Here is our question. At which biaxial strain in the (110) plane does the in-plane stress of Al5CuW2 (P4/mmm) reach -5.444 GPa, within 0.700 GPa? We answer it with PBE calculations in VASP. Keep in mind that only a few settings are available. They are -1.6, -0.8, +0.8 and +1.6 %.

At -1.6 %, the first calculation yields -6.676 GPa. The current value is too low. Here the physics helps, since more stretching needs more tensile stress. The next setting is therefore -0.8 %. It gives -3.223 GPa. No setting hits the target this time. The neighbours -1.6 % and -0.8 % give results on either side of -5.444 GPa. Neither is within the tolerance. The nearer one is -1.6 %, at -6.676 GPa. If we join the two results with a straight line, it reaches the target at about -1.31 %.